Among 10 crystals of four elements, the workflow seeks one with a volume per atom within 0.6 Å³ of 23.6 Å³, calculating the volume per atom with LDA in SIESTA for one candidate at a time. Known mean atomic mass for all candidates:

```
candidate    structure  mean atomic mass (u)
Ti2NbVSe8         Pmmm                 72.61
GaIn2AsP2         P3m1                 72.71
ZnHgTeS           P3m1                106.41
MgZnSi2O6           Cm                 24.18
ZnCd2SeS2         P3m1                 72.22
ZrHfSe2S2         P3m1                 81.96
MnCu2SnS4        I-42m                 53.62
GeBi2Te2S2         R3m                115.70
Ti2Al9NiPt3         R3                 65.50
NbRhIr2O8         Imm2                 59.02
```

Within crystals of four elements, candidates with a higher mean atomic mass have mostly shown a larger volume per atom in earlier results, which directs the selection. Starting with MnCu2SnS4, the result is 19.0 Å³. Too low. A candidate with a higher mean atomic mass is next, GaIn2AsP2 (72.71 u), which gives 24.2 Å³. With this crystal the target 23.6 Å³ is met, and the search ends after two runs.